# Reaching a target lattice parameter c in PdTe2 (CdI2 type) by adjusting the pressure

Which pressure gives PdTe2 (CdI2 type) a lattice parameter c of 5.147 Å, within 0.010 Å? Calculations with CHGNet 0.3.0, carried out in the chgnet package, settle this. The accessible settings are limited to 0, 2, 4 and 8 GPa.

The search begins at 0 GPa, which yields 5.285 Å. The value so far is too high. It is known that pressure usually shortens the lattice parameters. The next run therefore uses 4 GPa, which gives 5.074 Å. Fitting a straight line through the last two runs suggests about 2.6 GPa. At 2 GPa, the nearest available setting, the value is 5.151 Å. This result is within the tolerance. No further run is needed.

Table 1 gathers the runs described in this section. Each row corresponds to one run, in the order performed.

| pressure (GPa) | c (Å) |
|---|---|
| 0 | 5.285 |
| 4 | 5.074 |
| 2 | 5.151 |